Selection by formation energy from crystals of space group Pnnm

The task in this entry is to find, among 15 crystals of space group Pnnm, one whose formation energy is −1.36 eV/atom within 0.08 eV/atom. Each candidate is calculated separately with PBE+U in VASP. For each candidate, the table gives its volume per atom from earlier calculations.

```
candidate    volume per atom (Å³)
LiVCu2O3                     12.0
MnCo2B2O6                    10.0
K3VB2O6                      13.3
Fe2Co3O6                     11.8
V3InO8                       13.5
GdFe2Ru2Ge2                  15.6
Na4Al2CoO6                   15.2
K3YNi2O6                     18.7
Fe3B2O6                      10.3
SrEu2Cd8Sn3                  27.3
EuW4Si2                      18.8
Sr2EuAu8Sn3                  23.9
Rb2Co6O7                     13.9
Cs3TmFe2O6                   21.3
MnNi2B2O6                     9.8
```

The choice is guided by a trend seen earlier for crystals of space group Pnnm. Where the volume per atom is larger, the formation energy is mostly higher as well. For GdFe2Ru2Ge2, the first candidate, the result is −0.35 eV/atom. That is too high, so I turn to a crystal with a smaller volume per atom: MnNi2B2O6, whose volume per atom is 9.8 Å³. It gives −2.11 eV/atom. Drawing a straight line through the two latest results, I expect the target at a volume per atom of roughly 12.3 Å³. Among those left, LiVCu2O3, at 12.0 Å³, is nearest, and I obtain −1.40 eV/atom. This is the crystal I was looking for.